# Setting the pressure so that W2MoN3 (I4/mmm) has the required mean nearest-neighbour distance

We seek the pressure at which W2MoN3 (I4/mmm) has a mean nearest-neighbour distance of 2.1140 Å (tolerance 0.0006 Å). The mean nearest-neighbour distance is calculated with r2SCAN, using the unnamed plane-wave code. The available settings are 0, 2, 4 and 6 GPa. Runs cannot be performed anywhere else.

The first run, at 0 GPa, gives 2.1220 Å. The current result is too high. Given that pressure usually brings the atoms closer together, 4 GPa is the sensible next choice, and it yields 2.1159 Å.

A linear estimate from the last two runs puts the target near 5.2 GPa. We take the closest setting, 6 GPa, and obtain 2.1128 Å. Neither 4 GPa nor 6 GPa gives a result within the tolerance, although the target of 2.1140 Å lies between them and no setting exists in between. The closest result is that of 6 GPa, namely 2.1128 Å. A straight line through the two results meets the target at about 5.2 GPa.